**Finding the pressure that gives HgCdTe2 (P3m1) a chosen lattice parameter c**

We want the pressure that brings the lattice parameter c of HgCdTe2 (P3m1) to 7.260 Å. A deviation of up to 0.010 Å is accepted. The runs use Stillinger-Weber, in LAMMPS 22 Jul 2025. Only a fixed set of settings is allowed: 0, 1, 2 and 4 GPa.

We start at 0 GPa. The result is 7.469 Å.
The result so far is too high. Physics gives a guide here: pressure usually shortens the lattice parameters. Following it, we choose 2 GPa and obtain 7.360 Å.
From the last two runs, a linear estimate gives roughly 3.8 GPa. The closest setting we can use is 4 GPa. There the value is 7.264 Å.
The result falls within the tolerance. No further runs are needed.